This brief looks among 10 crystals of space group Imm2 for one with a band gap of 0.546 eV, with a tolerance of 0.080 eV. Runs use revPBE+D3 in SIESTA 5.4.2, one candidate at a time. I start from the mean nearest-neighbour distances of the candidates, which earlier calculations provide:

| candidate | mean nearest-neighbour distance (Å) |
|---|---|
| AlB3N4 | 1.5072 |
| Zn3Be2Te4Se | 2.4905 |
| Cd3SeS2 | 2.5538 |
| Hg3SeS2 | 2.5718 |
| In3Sb2P | 2.6755 |
| Zn3Cd2Te4Se | 2.6445 |
| Cd3HgTe3S | 2.6616 |
| Mg2Zn3Te4Se | 2.6323 |
| ZnCd2Hg2S5 | 2.4857 |
| Zn3Hg2Te4Se | 2.6435 |

Within crystals of space group Imm2, earlier results link a larger mean nearest-neighbour distance to a smaller band gap in most cases. I let this steer the search.

Starting with Zn3Cd2Te4Se, I obtain 1.072 eV.

Too high. I pick In3Sb2P, with a larger mean nearest-neighbour distance of 2.6755 Å, and get 0.000 eV.

The result is below the target. Next is Cd3HgTe3S, whose mean nearest-neighbour distance is smaller at 2.6616 Å. It gives 0.506 eV.

This crystal meets the target, which ends the search after three runs.